### Screening crystals that contain molybdenum for a given density

This section describes how I searched 9 crystals that contain molybdenum for a density of 9.70 g/cm³ (within 0.30 g/cm³), computing the density for each candidate in turn with MS2 in VASP.

The table below gives the known mean atomic mass for every candidate.

\begin{tabular}{lrr}
\hline
candidate & structure & mean atomic mass (u) \\
\hline
CoMoSi & half-Heusler & 61.0 \\
TaW2MoN4 & Amm2 & 87.6 \\
Ta3Mo5 & Pmmm & 127.8 \\
BaMoO3 & cubic perovskite & 56.3 \\
Ir3Mo & Cu3Au type & 168.2 \\
CrMo2N3 & R32 & 47.7 \\
Ta3MoC4 & Pm-3m & 85.9 \\
WMo2 & P4/mmm & 125.2 \\
MoGe2 & I4/mmm & 80.4 \\
\hline
\end{tabular}

To choose among the candidates, I relied on earlier results for crystals that contain molybdenum: in these, the density is mostly higher where the mean atomic mass is higher.

The first candidate is MoGe2, whose density comes out as 9.03 g/cm³. Because this is too low, I picked TaW2MoN4 next, with a higher mean atomic mass (87.6 u). The calculation yields 14.22 g/cm³. Since the result exceeds the target, the next candidate has a lower mean atomic mass. I took Ta3MoC4 (85.9 u) and obtained 13.16 g/cm³. The closest value I obtained was 9.03 g/cm³, for MoGe2. Taken together with the rule used to guide the search, the results so far place the mean atomic mass of the wanted crystal between 80.4 u and 85.9 u. Because none of the remaining untried candidates lies in that window, the search ends here without a match.